# C-axis product of resistivity and mean free path of crystals of space group P4/mmm that contain molybdenum: search for a target value

This section searches 9 crystals of space group P4/mmm that contain molybdenum for a c-axis product of resistivity and mean free path of 15.7 ×10⁻¹⁶ Ω m², within 0.1 ×10⁻¹⁶ Ω m². Calculations are done individually with VASP 6.6.1, using PBEsol. Values of volume per atom for each candidate, from earlier calculations, are listed below.

```
candidate  volume per atom (Å³)
Ti2RuMo                  14.671
NbMo2                    15.970
TiMo5                    15.328
TaNbMo2                  16.300
TaW2Mo3                  15.793
TaNb2Mo3                 16.299
Ti2Ru3Mo                 14.198
AlMo3                    15.166
HfTaMo2                  16.965
```

The selection uses a trend from earlier results for crystals of space group P4/mmm that contain molybdenum: where the volume per atom is larger, the c-axis product of resistivity and mean free path is mostly smaller. The search starts with HfTaMo2, which gives 5.4 ×10⁻¹⁶ Ω m². Below target. Next is Ti2Ru3Mo, with a smaller volume per atom (14.198 Å³). Result: 15.7 ×10⁻¹⁶ Ω m². With this result the target of 15.7 ×10⁻¹⁶ Ω m² is met. This is the crystal sought.